Using PET-OMat-S in UPET, candidates from 11 crystals of three elements are calculated one after the other until one has a mean nearest-neighbour distance within 0.0400 Å of 2.9983 Å. Known mean atomic mass for all candidates:

| candidate | mean atomic mass (u) |
|---|---|
| HgPb4Se5 (I4/mmm) | 142 |
| Zn2NiCu (P4/mmm) | 63 |
| TaNb3B4 (Pm-3m) | 63 |
| In2SbP (P4/mmm) | 96 |
| CrCoGe (P6_3/mmc) | 61 |
| MnMoN (I4_1md) | 55 |
| PdIr4Si (P-6m2) | 151 |
| Ti2SiTe6 (C2/m) | 99 |
| AlCuO2 (R-3m) | 31 |
| CaRh2O6 (P-31m) | 38 |
| YAuSe2 (P3m1) | 111 |

Earlier results for crystals of three elements show that those with a higher mean atomic mass mostly have a larger mean nearest-neighbour distance. This guides the choice among the candidates.

Ti2SiTe6 is calculated first and gives 2.7538 Å. The result lies below the target, so the search moves to a higher mean atomic mass. YAuSe2, at 111 u, gives 2.7044 Å. So the rule of thumb fails for YAuSe2, whose result moved away from the target. Other factors besides mean atomic mass are at work, and the search continues. With the value too low, HgPb4Se5 comes next for its higher mean atomic mass of 142 u, and it gives 3.0062 Å. Close enough to 2.9983 Å. This crystal is the one, found after three runs.